This search concerns Co2Ni2CuPd (P3m1). We want the strain along [0001] under uniaxial stress at which its mean nearest-neighbour distance is 2.512 Å, within 0.002 Å. All runs use MACE-MPA-0 in MACE 0.3.16. The available settings are -2, -1, 0, +1 and +2 %. No other values can be used.

We start at 0 %. The result is 2.492 Å. With +1 % we get 2.502 Å. We chose this setting because the last value was too low and stretching a crystal usually moves its atoms apart. A straight line through the last two points crosses the target near +2.0 %. The closest setting we can run is +2 %. It gives 2.511 Å. This is close enough to 2.512 Å. We stop after three runs.